**Search among films with (111) faces for a given electron affinity**

12 films with (111) faces. Looking for an electron affinity of 1.8 eV (within 0.1 eV). One calculation per candidate, r2SCAN in VASP. Crystal structures: relaxed with PBEsol first. The values here were calculated on those.

Earlier calculations give the band gap of each candidate. They are listed below.

<table>
<tr><th>candidate</th><th>crystal structure</th><th>film</th><th>band gap (eV)</th></tr>
<tr><td>CaBrCl(111)</td><td>–</td><td>8 Å, Br at the surface</td><td>5.514</td></tr>
<tr><td>Ag8SeO3(111)</td><td>–</td><td>11 Å, Se at the surface</td><td>0.880</td></tr>
<tr><td>CaF2(111)</td><td>fluorite</td><td>15.7 Å</td><td>7.664</td></tr>
<tr><td>Ca2OsH6(111)</td><td>Fm-3m</td><td>8.3 Å</td><td>3.067</td></tr>
<tr><td>CaCl2(111)</td><td>–</td><td>8 Å, Cl at the surface</td><td>5.913</td></tr>
<tr><td>SrF2(111)</td><td>–</td><td>10 Å, F at the surface</td><td>7.283</td></tr>
<tr><td>Si(111)</td><td>diamond</td><td>18.8 Å, H-capped</td><td>1.044</td></tr>
<tr><td>Mg2Si(111)</td><td>antifluorite</td><td>18.3 Å</td><td>0.645</td></tr>
<tr><td>Cu2O(111)</td><td>Pn-3m</td><td>9.8 Å</td><td>0.744</td></tr>
<tr><td>Cs2GeCl6(111)</td><td>Fm-3m</td><td>17.7 Å</td><td>2.700</td></tr>
<tr><td>Si3Cl(111)</td><td>–</td><td>9 Å, H-capped, Cl at the surface</td><td>1.155</td></tr>
<tr><td>CaICl(111)</td><td>–</td><td>8 Å, I at the surface</td><td>4.766</td></tr>
</table>

Earlier results on films with (111) faces: as the band gap rises, the electron affinity mostly falls. A larger band gap usually means a smaller electron affinity. This guides which candidate to try. Run 1 is Si3Cl(111). Its electron affinity comes out at 4.7 eV. The value is too high. With a larger band gap of 5.913 eV, CaCl2(111) is next and gives 1.8 eV. The crystal we looked for is found. The search ends.